For K2BrCl (P4/mmm), the biaxial strain in the (001) plane that brings the effective hole mass to 1.285 mₑ within 0.007 mₑ was sought through calculations with PBEsol in Quantum ESPRESSO. Only the values -1, 0, +1 and +2 % can be sampled in the calculations.

The search was begun at 0 %, where 1.330 mₑ was obtained.

As the value was too high and the direction of change was not yet known, a second run was made at +2 %. It gave 1.422 mₑ.

According to a straight line through the two latest results, the target lies at about -1.0 %. At -1 %, the nearest possible setting, 1.284 mₑ was obtained.

The value agrees with the target of 1.285 mₑ within the tolerance, and the search was therefore stopped after three runs.